**Matching an effective electron mass within crystals of space group Cm**

Among 11 crystals of space group Cm, one with an effective electron mass of 1.12 mₑ (tolerance 0.04 mₑ) is wanted. Candidates are calculated singly with r2SCAN in VASP 6.6.1. Before these calculations, all structures had been relaxed with PBEsol.

Previous calculations provide the band gap of every candidate, as listed below.

\begin{tabular}{lr}
\hline
candidate & band gap (eV) \\
\hline
Ge3PbS4 & 0.7 \\
AlGaIn3N5 & 0.8 \\
Zn5Se2S3 & 2.2 \\
AlGaIn4N6 & 0.8 \\
Y4Sc2GaInN8 & 1.2 \\
WGeO5 & 2.4 \\
Mg2GeSnO6 & 0.9 \\
Si3SnC4 & 2.3 \\
InSbTe2Se & 0.3 \\
Hg4Te2SeS & 1.1 \\
AlGa2SbAs2 & 0.7 \\
\hline
\end{tabular}

Earlier results for crystals of space group Cm show that those with a larger band gap mostly have a larger effective electron mass. This guides the choice of the next candidate.

For WGeO5, the first candidate, the calculated effective electron mass is 1.49 mₑ.

The result is above the target. We move to a smaller band gap and try Zn5Se2S3 (2.2 eV), which gives 0.18 mₑ.

A straight line through the two latest results suggests a band gap of about 2.3 eV. The next run is for Si3SnC4, at 2.3 eV, and gives 0.36 mₑ.

The search was aimed at 1.12 mₑ and is now closed without a result. Going by the results and the rule used to pick candidates, the band gap should lie between 2.3 eV and 2.4 eV. No untried candidate sits in that interval. The best approach came from WGeO5, with 1.49 mₑ.